Effect of strain along [0001] under uniaxial stress on the volume per atom of CoPtO2 (R-3m)

Goal: find the strain along [0001] under uniaxial stress at which CoPtO2 (R-3m) has a volume per atom of 10.118 Å³, within 0.004 Å³. We use PBEsol calculations in VASP. Values are available at 0, +0.75, +1.5 and +2.25 %. Other settings have no entries.

At 0 %, the first run gives 10.088 Å³.

The value so far is too low. Since stretching a crystal usually gives it more volume, the next run uses +1.5 %. It gives 10.145 Å³.

A linear estimate places the target at about +0.79 %. So the next run is at +0.75 %, which gives 10.116 Å³.

This is within the tolerance. The search ends here.